The aim is to find the biaxial strain in the (0001) plane at which Ti4Co7Si3Ge3 (R3m) has a density of 7.293 g/cm³, to within 0.020 g/cm³. Each run uses r2SCAN in VASP 6.6.1. Calculations are available only at -3, -2, -1 and 0 %.

The first run, at −1 %, gives 7.192 g/cm³.

It is established that stretching a crystal usually lowers its density. With the value so far too low, the search continues at −3 %. The result is 7.400 g/cm³.

By a linear estimate from the two most recent runs, the target lies at about −2.0 %. At −2 %, the nearest available setting, the result is 7.296 g/cm³.

The target was 7.293 g/cm³. This result is within the tolerance, so no further run is needed.